Which of 11 crystals of space group Pmm2 has a net spin moment per atom of 1.401 μB, within 0.050 μB? We calculated the net spin moment per atom for one candidate at a time with r2SCAN in VASP. All structures were relaxed with PBE before these calculations.

Previous calculations provide the density of states near the Fermi level for every candidate, listed below.

```
candidate,DOS within 0.2 eV of the Fermi level (states/eV per atom)
NiCu2Pt,0.750
AlCo,0.507
AlRuBi2O6,0.200
Fe2CoNi3Pd2,0.481
Fe3Ni5,0.844
FeCoNi2,0.896
MnCoNi3Pd3,0.661
MnNi2Au,0.700
ZnFeNiAu,0.628
Co2NiRh,0.765
FeNi2Ir,0.678
```

Going by earlier results for crystals of space group Pmm2, candidates with a higher density of states near the Fermi level should mostly have a larger net spin moment per atom, so the choice is made on that basis.

First up is Fe3Ni5: its net spin moment per atom comes out at 1.505 μB. Too high. A lower density of states near the Fermi level should help, so NiCu2Pt (0.750 states/eV per atom) comes next, giving 0.207 μB. That is too low, so next is a crystal with a higher density of states near the Fermi level: Co2NiRh, at 0.765 states/eV per atom. It gives 1.375 μB. Co2NiRh meets the target with 1.375 μB, after three runs.